The task is to find the biaxial strain in the (0001) plane that brings the volume per atom of ZnBeS2 (P3m1) to 18.142 Å³, within 0.080 Å³, using PBE in SIESTA. Before guessing, remember that the setting can only be -3, -1.5, 0, +1.5 and +3 %, because those are the runs we are able to do.

At 0 %, the first calculation comes out at 17.331 Å³. We are too low at this point. The physics helps here: stretching a crystal usually gives it more volume. So we move to +3 %, and that gives 18.126 Å³. That is within the tolerance, so we stop.